Using PET-OMat-S in UPET 0.3.1, we search for the biaxial strain in the (10-10) plane that gives ScRu2 (P6_3/mmc) a density of 8.24 g/cm³, within 0.01 g/cm³. The settings available for the runs were 0, +0.75, +1.5 and +2.25 %, and no others.

Our first run is at +0.75 %, and it comes out at 8.29 g/cm³.

The value so far is too high. Since stretching a crystal usually lowers its density, the next setting should lie on the side that corrects this, so we try +2.25 %, which gives 8.19 g/cm³.

A straight line through the last two runs reaches the target at about +1.50 %. The nearest available setting is +1.5 %, which gives 8.24 g/cm³.

That is close enough to the target of 8.24 g/cm³, and the search stops after three runs.

For reference, every run from this section is collected in the following table, in the order it was carried out.

| strain (%) | density (g/cm³) |
|---|---|
| 0.75 | 8.29 |
| 2.25 | 8.19 |
| 1.5 | 8.24 |